# ZnSnO3 (C2/m): search over strain along [001] under uniaxial stress for a target minimum direct gap

Target for ZnSnO3 (C2/m): a minimum direct gap of 0.920 eV, within 0.005 eV. I change the strain along [001] under uniaxial stress and calculate each setting with LDA in GPAW. The settings open to me are -3, -1.5, 0, +1.5 and +3 %, and nothing else.

I started at 0 % and got 0.946 eV.

Too high. With a single point I cannot tell the direction, so I tried +3 % as well and got 0.987 eV.

A straight line through the last two runs reaches the target at about -1.9 %. The nearest setting available is -1.5 %, which gives 0.917 eV.

That matches 0.920 eV within tolerance. Done.